# Finding a target band gap among crystals that contain selenium

Among 9 crystals that contain selenium, we look for one whose band gap equals 1.06 eV within 0.10 eV. PySCF calculates the band gap at the LDA level for one candidate at a time. The structures are relaxed with PBEsol first and then used as they are.

The table below lists the known mean atomic mass of each candidate.

| candidate | mean atomic mass (u) |
|---|---|
| Zn8Se3S5 (P3m1) | 57.5 |
| Sn3PbSe4 (Pm-3m) | 109.9 |
| Ga2CdSe4 (P-42m) | 81.1 |
| ZnCr4CuSe8 (F-43m) | 69.2 |
| MgHgTeSe (Pmm2) | 107.9 |
| Sr4SeS3 (Pm-3m) | 65.7 |
| ZnSe (zinc blende) | 72.2 |
| Pb3TeSe2 (P2/m) | 151.2 |
| Mg2SeS (P3m1) | 39.9 |

Among crystals that contain selenium, those with a higher mean atomic mass mostly have a smaller band gap, according to earlier results. We use this to choose the next candidate.

First, Pb3TeSe2 yields 0.00 eV. Too low. The next choice is Sn3PbSe4, with a lower mean atomic mass of 109.9 u, and it returns 0.00 eV. The result falls short of the target. We move to a lower mean atomic mass and take ZnSe (72.2 u), which yields 1.10 eV. That result matches the target within the tolerance, and this crystal is the one the search looks for.